**Searching films that contain vanadium for a wanted density of states near the Fermi level**

Which of 11 films that contain vanadium has a density of states near the Fermi level of 0.95 states/eV per atom, within 0.03 states/eV per atom? We calculate the density of states near the Fermi level for one candidate at a time, with PBEsol in the unnamed code.

We start from the mean nearest-neighbour distance values of the candidates, which come from earlier calculations:

```
candidate       crystal structure                    film  mean nearest-neighbour distance (Å)
V8Ag5Pd5(001)                   –  7 Å, Ag at the surface                                2.500
Zr2Ti2VN5(010)               Imm2                   4.4 Å                                2.090
TaVC2(10-10)                 R-3m                   4.4 Å                                2.015
TaNbVWO8(010)                Imm2                  10.2 Å                                1.918
VAlCo2(110)               Heusler                   8.0 Å                                2.357
Ti2VSi2Ge(010)                  –   9 Å, V at the surface                                2.534
V2C(11-20)              CdI2 type                   5.7 Å                                1.951
VGaC2(11-20)                 P3m1                   5.1 Å                                1.857
V2SbTeS(010)               P2_1/m                   8.3 Å                                2.405
Ta5V3Pd(100)                    –  10 Å, V at the surface                                2.701
VRu(110)                CsCl type                  16.8 Å                                2.521
```

Earlier results show a rule for films that contain vanadium: if the mean nearest-neighbour distance is larger, the density of states near the Fermi level is mostly higher too. The choice follows this rule.

First comes TaVC2(10-10): 0.73 states/eV per atom. That is too low, so the next crystal should have a larger mean nearest-neighbour distance: Zr2Ti2VN5(010), with 2.090 Å. It gives 0.61 states/eV per atom. The result for Zr2Ti2VN5(010) moved away from the target, against the rule of thumb, so mean nearest-neighbour distance is not all that counts. We continue the search. Since the value is too low, the next candidate has a larger mean nearest-neighbour distance: VAlCo2(110) with 2.357 Å, giving 0.85 states/eV per atom. The last two results give a linear estimate of about 2.468 Å for the mean nearest-neighbour distance. Of the remaining crystals, V8Ag5Pd5(001), at 2.500 Å, is nearest, and it gives 0.95 states/eV per atom. That is close enough to the target of 0.95 states/eV per atom, so this crystal is the answer.